**SiGeO4 (Cmmm): maximum zone-centre phonon frequency without LO shift controlled by biaxial strain in the (001) plane**

A series of PBE calculations with Quantum ESPRESSO was used to identify the biaxial strain in the (001) plane at which the maximum zone-centre phonon frequency without LO shift of SiGeO4 (Cmmm) comes to 831.8 cm⁻¹, within 2.0 cm⁻¹. Calculations are available only at the following settings: -0.8, 0, +0.8 and +1.6 %.

At 0 %, the calculation gives 846.2 cm⁻¹. This lies above the target. A second run at +1.6 %, needed to determine the direction of change, yields 819.6 cm⁻¹. From a linear estimate based on the last two runs, the target should be reached near +0.87 %. The run at +0.8 %, the nearest available setting, gives 832.4 cm⁻¹. This agrees with the target of 831.8 cm⁻¹ within the tolerance, and the search ends after three runs.